The task is to find, among 10 crystals of space group C2/m that contain oxygen, a crystal whose volume per atom is 11.637 Å³ within 0.100 Å³. Each candidate is computed in turn with PBE in SIESTA.

The table gives the known mean atomic mass of the candidates.

```
candidate	mean atomic mass (u)
ScInO3	41.6
Cu7AgO4	51.4
HfTi2NbO8	41.3
MgHfO3	50.2
Cs2CuAuO2	93.1
Mn3WO8	39.7
Cu2P2O7	27.4
Mg3ZnO4	25.3
CuCrO2	36.9
Li3GaIn2O6	34.7
```

To guide the choice, we use a trend from earlier results for crystals of space group C2/m that contain oxygen: those with a higher mean atomic mass mostly have a larger volume per atom. To start, we take Cs2CuAuO2, which gives 28.991 Å³. To bring the value down, Li3GaIn2O6 is calculated (mean atomic mass 34.7 u, lower): 10.848 Å³. The last two results, joined by a straight line, point to a mean atomic mass of about 37.2 u. Nearest among those left is CuCrO2 (36.9 u), which yields 11.020 Å³. As the value falls short of the target, the next candidate should have a higher mean atomic mass. This is HfTi2NbO8, at 41.3 u, which gives 11.573 Å³. Since this crystal meets the target, the search is complete after four runs.